### A target Debye temperature among crystals that contain aluminium

Question: which of 13 crystals that contain aluminium has a Debye temperature of 319.3 K, within 10.0 K? The Debye temperature is calculated with PET-MAD-S 1.6 in UPET 0.3.1, one candidate at a time.

The table lists the volume per atom of each candidate, as known from earlier calculations.

| candidate | volume per atom (Å³) |
|---|---|
| Al2Ga3InAsN5 (P3) | 13.14 |
| AlIrMo6 (Pm-3) | 15.21 |
| Ti2AlCu (Pmmm) | 14.87 |
| Sc3AlIn2N6 (P3m1) | 14.10 |
| ScAl3C3 (P6_3/mmc) | 11.62 |
| HfTiAl4 (F-43m) | 16.40 |
| Al2SbAs (Pmm2) | 26.08 |
| Mg3AlBS6 (Pmn2_1) | 19.53 |
| Al3Ga3AsP5 (P3m1) | 20.81 |
| AlCuTe2 (R3m) | 27.53 |
| LiAlCd2Se4 (I-42m) | 25.91 |
| AlCuSeS (R3m) | 20.07 |
| Al2GaIn3As3N3 (Cm) | 18.85 |

Since a larger volume per atom has mostly meant a lower Debye temperature for crystals that contain aluminium in earlier results, the next candidate is picked by its volume per atom. Starting with Al2Ga3InAsN5, the calculated Debye temperature is 555.7 K. To come down, the next choice is AlCuSeS, whose volume per atom of 20.07 Å³ is larger. It gives 320.4 K. This crystal is the one the search was looking for.